Band gap across crystals that contain sulfur: looking for a match

I am searching 13 crystals that contain sulfur for a band gap of 3.850 eV, within 0.100 eV, calculating one candidate at a time with HSE06@PBE in GPAW 26.7.0. Before these runs, the structures were relaxed with PBEsol. Known beforehand for all candidates: the mean atomic mass, as follows.

| candidate | mean atomic mass (u) |
|---|---|
| MgS (rock salt) | 28.2 |
| Mg3Zn3SeS5 (P3m1) | 42.4 |
| GeS (R3m) | 52.3 |
| MgCd3TeSe2S (Pm) | 84.9 |
| MgZn3S4 (P3m1) | 43.6 |
| BaS (NiAs type) | 84.7 |
| KLiS (half-Heusler) | 26.0 |
| Zn3HgSe2S2 (P3m1) | 77.3 |
| Mg5HgSe5S (Cm) | 62.4 |
| Cd3Te2S (P3m1) | 104.1 |
| ZrHf3S8 (Amm2) | 73.6 |
| HfSnS4 (Pmmn) | 70.9 |
| MgHgSi2S5O (P1) | 45.7 |

Among crystals that contain sulfur, a higher mean atomic mass has mostly gone with a smaller band gap in earlier results, so I let that guide the choice.

Candidate 1 is HfSnS4. Result: 1.732 eV. The result is below the target, so I picked KLiS, with a lower mean atomic mass of 26.0 u. Result: 3.774 eV. Good enough: this crystal meets the target, and it took two runs.